Using PET-OMat-S in UPET 0.3.1, we compute the shear modulus of 10 crystals of space group R3m that contain palladium one by one until a candidate reaches 28.0 GPa within 2.0 GPa.

Earlier calculations provide the mean nearest-neighbour distance of each candidate, listed in the following table.

| candidate | mean nearest-neighbour distance (Å) |
|---|---|
| Co2PdRuSi8 | 2.3460 |
| MnCo2Pd2 | 2.5391 |
| LaCu4Pd | 2.6493 |
| Co3Ni2Pd2 | 2.5263 |
| SrZrPd2As2 | 2.6709 |
| Mn2CoPdSb2 | 2.5393 |
| InPd2BiSb2 | 2.8318 |
| Li4In2CoPd | 2.6740 |
| CoNiPdPtSi8 | 2.3703 |
| PdSnSb2 | 2.6912 |

The choice of candidates follows a trend seen in earlier results for crystals of space group R3m that contain palladium. In these, a larger mean nearest-neighbour distance usually comes with a lower shear modulus. We start with InPd2BiSb2 and obtain a shear modulus of 14.8 GPa. A smaller mean nearest-neighbour distance should raise the result, so we calculate PdSnSb2, with 2.6912 Å, and find 7.2 GPa. With PdSnSb2, the value moves the wrong way, which shows that factors besides the mean nearest-neighbour distance matter. We proceed with further candidates. To bring the value up, we move to MnCo2Pd2, which has a smaller mean nearest-neighbour distance (2.5391 Å). Its result is 54.1 GPa. A linear estimate from the last two results places the target near a mean nearest-neighbour distance of 2.6237 Å. The nearest remaining candidate, LaCu4Pd with 2.6493 Å, yields 29.2 GPa. This crystal is therefore the one we look for, and the search ends.